The search runs over 10 films with (11-20) faces that contain selenium. The target ionisation energy is 5.1 eV, within 0.1 eV. One candidate at a time gets an HSE06@PBE calculation in GPAW 26.7.0. The geometries were fixed in advance. They had been relaxed with r2SCAN. The table below lists the band gap for each candidate. These values come from earlier calculations.

| candidate | crystal structure | film | band gap (eV) |
|---|---|---|---|
| MgSe(11-20) | wurtzite | 4.2 Å | 4.036 |
| Pb3Se2S(11-20) | P-3m1 | 8.5 Å | 1.748 |
| ZnHgSeS(11-20) | P3m1 | 4.1 Å | 3.028 |
| Ca2TeSe(11-20) | R3m | 9.5 Å | 3.204 |
| Ge2SnTe2Se(11-20) | P3m1 | 4.2 Å | 1.354 |
| GeSnTeSe(11-20) | R3m | 10.5 Å | 0.864 |
| ZnCd2TeSe2(11-20) | P3m1 | 6.6 Å | 2.275 |
| MgCdSeS(11-20) | P3m1 | 6.3 Å | 3.311 |
| Zn2CdSeS2(11-20) | P3m1 | 7.9 Å | 2.830 |
| Ca3SeS2(11-20) | P-6m2 | 4.0 Å | 3.741 |

Among films with (11-20) faces that contain selenium, earlier results link the two properties. A larger band gap mostly comes with a higher ionisation energy. That guides the next choice. The first candidate is Ca3SeS2(11-20). Its ionisation energy comes out at 5.9 eV. Above target. We go to ZnHgSeS(11-20), with its smaller band gap of 3.028 eV, and get 6.7 eV. That is a step back. ZnHgSeS(11-20) moved away from the target, against the trend. So the band gap alone does not decide it. With the result too high, GeSnTeSe(11-20) follows, having a smaller band gap of 0.864 eV. It gives 4.9 eV. Use the last two results for a linear estimate. It gives a band gap near 1.104 eV. The best match left is Ge2SnTe2Se(11-20), at 1.354 eV, which gives 5.1 eV. This is close enough to 5.1 eV. So this crystal is the one we wanted.